**Dependence of the mean nearest-neighbour distance of Ti5NiPd2Si8 (Pm) on biaxial strain in the (001) plane**

To locate the biaxial strain in the (001) plane that brings the mean nearest-neighbour distance of Ti5NiPd2Si8 (Pm) to 2.4673 Å (tolerance 0.0004 Å), we carried out a series of PET-OMat-S calculations with UPET 0.3.1. Calculations are available only at the following settings: -2, -1, 0, +1 and +2 %.

At 0 %, the calculation gives 2.4626 Å.

Because stretching a crystal usually moves its atoms apart, a value that is too low indicates on which side the target lies. The next run was therefore made at +2 % and yielded 2.4674 Å.

The tolerance is thus satisfied, and the search terminates after two runs.

By interpolation, the setting that would give exactly 2.4673 Å is estimated at about +1.96 %.